## A crystal with a set band gap, sought among crystals that contain scandium

We look among 11 crystals that contain scandium for one with a band gap of 3.77 eV, within 0.10 eV. The candidates are calculated one after the other with PBE, using SIESTA.

For each candidate, the formation energy is already known from previous calculations. These values are collected below.

```
candidate   structure  formation energy (eV/atom)
ScNbB2         Pmn2_1                       −0.66
ScInN2          Fd-3m                       −0.96
ScHf5FeSb2       Amm2                       −0.40
Sc2ZrSiO7      Cmc2_1                       −3.10
MgSc4ZnO8       F-43m                       −3.18
LaScSi2Ge2         P2                       −0.44
YScInN3          Cmcm                       −1.26
ScMoN3           P4mm                       −0.92
LuScTa2O8         I-4                       −3.24
CaSc2CO2       I4/mmm                       −2.09
ScNbFe2Mo2       Imm2                       −0.01
```

Earlier results for crystals that contain scandium show that those with a higher formation energy mostly have a smaller band gap. This guides the choice of the next candidate. For the first candidate, LaScSi2Ge2, the band gap comes out at 0.00 eV. As the result lies below the target, the next choice is MgSc4ZnO8, with a lower formation energy of −3.18 eV/atom. It gives 3.57 eV. The result is below the target. We therefore move to a lower formation energy and take LuScTa2O8 (−3.24 eV/atom), which gives 3.79 eV. LuScTa2O8 meets the target with 3.79 eV, after three runs.